Search for the pressure at which MoB2 (P6_3/mmc) reaches a target density

The pressure at which the density of MoB2 (P6_3/mmc) equals 7.33 g/cm³ within 0.02 g/cm³ is sought. Calculations are carried out with PET-OMAD-S in UPET 0.3.1. Only the settings 0, 4, 8 and 16 GPa are available for runs.

At 0 GPa, a value of 7.23 g/cm³ is obtained in the first run. The next setting is 4 GPa, since the value so far is too low and pressure raises the density. The run with 4 GPa returns 7.32 g/cm³. The search therefore ends, the target of 7.33 g/cm³ having been reached within the tolerance after two runs.